Which of 11 crystals that contain zinc has a formation energy of -1.8524 eV/atom, within 0.0400 eV/atom? I calculate the formation energy candidate by candidate with LDA in VASP. For each candidate the mean nearest-neighbour distance is available from earlier calculations and is listed here.

```
candidate    structure  mean nearest-neighbour distance (Å)
Zn5CdS2O4         P3m1                               2.0277
Zn5HgTe6          P3m1                               2.6132
ZnSnO3            C2/m                               1.9391
Zn5CdSe3S3          Cm                               2.3562
MgZnSe2            R3m                               2.4477
MgZnCd4Se6          Pm                               2.5282
LuZn3As2P        P-6m2                               2.3616
Zn6SeS5           P3m1                               2.3050
Sm2YZn4Cd         R-3m                               2.9512
Mg2ZnHg3Te6         Cm                               2.7001
Mg2ZnAs2P4       P-42m                               2.4561
```

Earlier results for crystals that contain zinc show that those with a larger mean nearest-neighbour distance mostly have a higher formation energy. I use this to guide the choice of the next candidate.

1. Run 1: MgZnSe2, with a formation energy of -0.9309 eV/atom.
2. Since the result exceeds the target, I choose ZnSnO3, with a smaller mean nearest-neighbour distance of 1.9391 Å. It yields -1.8788 eV/atom.

The result is close enough to -1.8524 eV/atom, so this crystal is my answer.